We now ask at which pressure the Drude plasma energy of Cu (fcc) reaches 9.197 eV, to within 0.005 eV, and we answer this with calculations using PBE in Elk. The starting point for these calculations was a set of structures already relaxed with PBEsol. We should keep in mind that runs are possible only at 0, 1.5, 3 and 4.5 GPa.

We begin at 1.5 GPa, where the calculation yields 9.124 eV.

This is too low, and a single run does not tell us which way to move, so we make a second run at 0 GPa. It gives 9.088 eV.

The straight line through the two most recent runs crosses the target at about 4.5 GPa. Taking the closest available setting, 4.5 GPa, we find 9.196 eV.

The result therefore lies close enough to the target of 9.197 eV, and we stop after three runs.